For Mo2Te3Se (Imm2), we look for the biaxial strain in the (010) plane that brings the band gap to 0.473 eV, allowing a tolerance of 0.010 eV. Each run is a calculation with rev-vdW-DF2 in Quantum ESPRESSO. The calculations are limited to a fixed set of settings, namely -1, 0, +1 and +2 %, and no values in between are available.

The first calculation is done at +1 %. It gives 0.628 eV. The result lies above the target, and one run alone does not tell us the direction. At -1 % we get 0.716 eV. We moved further from the target with that step. At +2 %, on the opposite side, the result is 0.475 eV. With this the target of 0.473 eV is reached within the tolerance, and the search ends after three runs.